Calculations with PBE+D3(BJ) (GPAW) are used to find the biaxial strain in the (0001) plane that brings the density of NbW3S8 (P-6m2) to 7.26 g/cm³, within 0.03 g/cm³. Calculations are available only at the following settings: -1.5, 0, +1.5 and +3 %.

The first setting, +3 %, yields 6.71 g/cm³. It is known that stretching a crystal usually lowers its density. As the value so far is too low, the search moves to +1.5 %, which gives 6.88 g/cm³. The linear estimate is −1.9 %. The nearest setting, −1.5 %, is calculated next and gives 7.25 g/cm³. With 7.25 g/cm³ at −1.5 %, the search ends after three runs.

The table below lists every run in the sequence in which it was carried out.

| strain (%) | density (g/cm³) |
|---|---|
| 3 | 6.71 |
| 1.5 | 6.88 |
| −1.5 | 7.25 |